We are looking for a crystal among 12 crystals that contain gold whose Debye temperature is 103.9 K, to within 3.0 K. Each candidate is calculated with CHGNet 0.3.0 in the chgnet package, one after the other. Below are the values of volume per atom for all candidates, as obtained in earlier calculations.

```
candidate     structure  volume per atom (Å³)
CuAu             P4/mmm                14.968
Au3Pd             P-6m2                17.432
TaAu             P4/mmm                17.702
AuPd3              Cmmm                16.044
Ag3Au        Cu3Au type                17.992
Ga2Au      antifluorite                19.957
Au3Pt        Cu3Au type                17.439
YAu           CsCl type                23.568
Au3Pd        Cu3Au type                17.378
Al2Au      antifluorite                18.505
AuPt             P4/mmm                16.926
Be5Au             F-43m                 9.633
```

Among crystals that contain gold, a larger volume per atom has mostly gone together with a lower Debye temperature in earlier results. That trend helps decide which candidate to try next.

For the first candidate, Ag3Au, the result is 155.2 K. The result is above the target, which points to a crystal with a larger volume per atom. Next is Ga2Au (19.957 Å³), giving 80.2 K. Drawing a straight line through the last two results, we expect the target at a volume per atom of roughly 19.336 Å³. Al2Au, with 18.505 Å³, is the nearest remaining candidate and gives 103.0 K. This crystal is the one we were looking for, so the search stops here.